Matching a target minimum direct gap among crystals that contain bismuth

The question is which of the 13 crystals that contain bismuth reaches a minimum direct gap of 1.363 eV within 0.100 eV. Each candidate gets its own calculation with optB88-vdW in VASP 6.6.1.

Earlier calculations give the mean nearest-neighbour distance for each candidate. They are listed below.

| candidate | structure | mean nearest-neighbour distance (Å) |
|---|---|---|
| Sn2Bi2O7 | Fd-3m | 2.15 |
| Si2Bi2O7 | Fd-3m | 1.95 |
| ZnBiAsSe | R3m | 2.58 |
| Li3Bi | Fm-3m | 2.90 |
| Pb2Bi2O7 | Fd-3m | 2.25 |
| GeBi3SbS7 | P3m1 | 2.76 |
| Bi2S3 | R-3m | 2.81 |
| Ca2ScBiO6 | R-3 | 2.15 |
| Ba2ScBiO6 | R-3 | 2.25 |
| K3Bi | Fm-3m | 3.70 |
| SnBiSbTe4 | R3m | 3.12 |
| Ge2BiSbS5 | P3m1 | 2.73 |
| NaBiO2 | P4mm | 2.26 |

Earlier results on crystals that contain bismuth give a trend. Where the mean nearest-neighbour distance is larger, the minimum direct gap is mostly smaller. The choice of candidate follows it.

First comes K3Bi, with a minimum direct gap of 0.338 eV. The value is too low. So the next pick is SnBiSbTe4, whose mean nearest-neighbour distance is smaller, at 3.12 Å. It gives 0.293 eV. The rule of thumb fails for SnBiSbTe4, since the result moved away from the target. More than the mean nearest-neighbour distance plays a role. The search goes on. Since the result is too low, ZnBiAsSe is taken next, with its smaller mean nearest-neighbour distance of 2.58 Å. It gives 0.641 eV. This is below the target. A candidate with a smaller mean nearest-neighbour distance is needed, and Pb2Bi2O7 (2.25 Å) is chosen. It gives 1.711 eV. Joining the last two results with a straight line gives a target mean nearest-neighbour distance of about 2.36 Å. Next is NaBiO2, the closest left at 2.26 Å. It gives 1.351 eV. This crystal is the one sought. No further candidates need checking.